This search targets a Young's modulus of 73.0 GPa, within 5.0 GPa, among 11 crystals that contain arsenic. Each candidate is calculated separately with r2SCAN in the unnamed code.

Earlier calculations give the mean nearest-neighbour distance of each candidate:

```
candidate,structure,mean nearest-neighbour distance (Å)
NiAs2,Pa-3,2.39
In6SbAs5,P3m1,2.66
MgZnSi2Sb2As2,C2,2.48
Li2Zn2AsP,P-4m2,2.50
YCd4AsO4,P4/mmm,2.32
Al4SbAsP2,Cm,2.42
AlB2SbAsP,Cm,2.15
Ga3InAs2P2,Pm,2.40
AlIn3Sb3As,R3m,2.65
Sr2ZnAsP,Cmc2_1,2.73
BaSrAsCl,P4/mmm,3.21
```

For crystals that contain arsenic, a lower Young's modulus has mostly been found together with a larger mean nearest-neighbour distance, and the selection relies on this.

Starting with Al4SbAsP2, we obtain a Young's modulus of 110.4 GPa. Since the value lies above the target, we choose In6SbAs5, a crystal with a larger mean nearest-neighbour distance (2.66 Å). It returns 68.0 GPa. This crystal meets the target of 73.0 GPa within the tolerance, so the search stops here.